We searched 12 crystals that contain zinc for a crystal whose bulk modulus equals 69 GPa to within 4 GPa, calculating one candidate at a time with SevenNet-0 in SevenNet. The table below gives the formation energy for each candidate, as obtained in previous calculations.

```
candidate      structure  formation energy (eV/atom)
Y4ZnAs4O           P-43m                       -1.50
CaHf2ZnO4F4           Cm                       -3.20
Zn2InAgS4          I-42m                       -0.61
Mg6ZnCd3O10           Pm                       -2.04
ZnGaAgSe3             Cm                       -0.53
Mg3ZnSe4           Pm-3m                       -1.01
Zn4Sn4Sb2AsP5         P1                       -0.16
Zn3CdSeS3            R3m                       -0.73
Zn2SiSnO6             R3                       -1.78
Zn2TeS              P3m1                       -0.58
Mg4Zn4Se3S5          R3m                       -1.04
Ba2ZnB6O12           R-3                       -2.57
```

Earlier results for crystals that contain zinc had shown a tendency for those with a higher formation energy to have a lower bulk modulus, and the search made use of this.

The first candidate was Zn4Sn4Sb2AsP5, for which the bulk modulus came out as 55 GPa.

The result was too low, so a crystal with a lower formation energy was chosen next: ZnGaAgSe3, with a formation energy of -0.53 eV/atom. It gave 49 GPa.

With ZnGaAgSe3, the value departed from the target, contrary to the guide. Since the formation energy was evidently not the only influence, more candidates were tried. As the last result was too low, the search moved to a lower formation energy and took Mg3ZnSe4 (-1.01 eV/atom), giving 68 GPa.

This crystal was therefore the one sought, and the search ended.